Selecting from crystals of four elements by density

Among 12 crystals of four elements, we look for a density of 7.10 g/cm³, allowing 0.10 g/cm³. Candidates are calculated one after another with PBE+D3(BJ) in VASP 6.6.1.

For all candidates, the mean atomic mass is known in advance:

| candidate | mean atomic mass (u) |
|---|---|
| LaYC2I2 (Cm) | 84.27 |
| Nb2Mo2Te3Se5 (P3m1) | 96.28 |
| ZrHf3Te4Se4 (Cm) | 121.08 |
| HfWTeS3 (P3m1) | 97.69 |
| LiAs2HO6 (R32) | 25.38 |
| TiPtSe2S2 (P-3m1) | 77.50 |
| ZrAg2WS4 (P3m1) | 77.38 |
| ZrHfTe3Se3 (Pm) | 111.18 |
| Bi5SbTe5Se4 (P3m1) | 141.37 |
| InB3As2N6 (P3m1) | 31.76 |
| NaYI2F2 (R3m) | 67.28 |
| CuSbP2Se6 (P-31c) | 72.11 |

Among crystals of four elements, a higher mean atomic mass has mostly gone with a higher density in earlier results. We use this to pick candidates.

Starting with NaYI2F2, we obtain a density of 4.38 g/cm³.

The value is too low, and Bi5SbTe5Se4, having a higher mean atomic mass of 141.37 u, is therefore examined. It gives 7.64 g/cm³.

A linear estimate from the last two points suggests a mean atomic mass near 129.10 u. Of those left, ZrHf3Te4Se4, at 121.08 u, comes closest and yields 7.56 g/cm³.

The result is above the target. Next is ZrHfTe3Se3, with a lower mean atomic mass of 111.18 u, giving 7.16 g/cm³.

The search ends here, since this crystal is the one that matches 7.10 g/cm³.